The question here is at which biaxial strain in the (0001) plane the volume per atom of Mg2Ga3InO8 (R-3m) reaches 11.49 Å³, within 0.03 Å³. I answered it with MACE-MPA-0 calculations in MACE 0.3.16. I could run the calculations only at the following settings: -1.6, -0.8, 0, +0.8 and +1.6 %.

At 0 %, the first calculation yielded 11.36 Å³. The last result was too low, and because stretching a crystal usually gives it more volume, the following run used +1.6 %. It returned 11.62 Å³. According to a linear estimate, the target lies at about +0.80 %. The run at +0.8 %, as close to this as the settings allow, gave 11.49 Å³. With this value inside the tolerance, I ended the search, having made three runs.